# Locating a crystal with a given ionisation energy among films with (11-20) faces

In this exercise, the ionisation energy of 9 films with (11-20) faces is calculated one candidate at a time, using r2SCAN in VASP 6.6.1, until one comes within 0.050 eV of 5.656 eV. For each candidate the band gap is known from earlier work, and the values are shown below.

```
candidate        crystal structure    film  band gap (eV)
Ga3AlAs4(11-20)               P3m1   8.0 Å           1.76
ZnCdTeSe(11-20)                R3m   6.4 Å           1.95
MgO(11-20)                wurtzite  16.5 Å           3.83
ZnIn4P4S(11-20)                R3m   6.2 Å           0.98
Zn2BeS3(11-20)                P3m1   5.5 Å           2.89
CdSnO3(11-20)                  R-3  11.0 Å           1.59
CaGaGeH(11-20)                P3m1   4.2 Å           0.70
GaInTe2(11-20)                R-3m   4.3 Å           0.80
Al2SbAs(11-20)                P3m1  10.4 Å           1.39
```

Earlier results for films with (11-20) faces show that those with a larger band gap mostly have a higher ionisation energy, and we use this to guide the choice.

For MgO(11-20), the first candidate, the calculated ionisation energy is 5.862 eV.

Since the value is too high, we try Zn2BeS3(11-20), whose band gap is smaller at 2.89 eV. The result is 6.449 eV.

This result for Zn2BeS3(11-20) goes against the rule of thumb, moving away from the target. The band gap is evidently not the only factor, so the search goes on. To bring the value down, we pick a crystal with a smaller band gap: ZnCdTeSe(11-20), at 1.95 eV. This gives 5.684 eV.

As this falls within the tolerance, the search ends with this crystal, after three runs in total.